**A crystal with the wanted density of states near the Fermi level among crystals that contain aluminium**

To find which of 8 crystals that contain aluminium reaches a density of states near the Fermi level of 0.26 states/eV per atom (within 0.01 states/eV per atom), I calculated candidates one after the other using HISS+SOC in the unnamed plane-wave code. Here is the volume per atom for each candidate, taken from earlier calculations:

```
candidate,volume per atom (Å³)
TaAlMoC (P6_3mc),13.49
TiTaAlC (P6_3mc),13.76
AlRu (CsCl type),13.01
ZrTaAlC (P6_3mc),15.42
AlWN2 (P3m1),10.86
TaAl3 (I4/mmm),15.53
TaAlN (P4/nmm),13.20
NbAlN2 (P3m1),11.74
```

For crystals that contain aluminium, previous results suggest that the volume per atom and the density of states near the Fermi level mostly move in opposite directions. Candidates with a larger volume per atom should therefore have a lower density of states near the Fermi level, and I chose on that basis.

First up was TaAlMoC, with a result of 0.31 states/eV per atom.

Too high, so I picked TiTaAlC, whose volume per atom of 13.76 Å³ is larger. Its result was 0.26 states/eV per atom.

That matches the target of 0.26 states/eV per atom, so the search among the crystals ended here after two runs.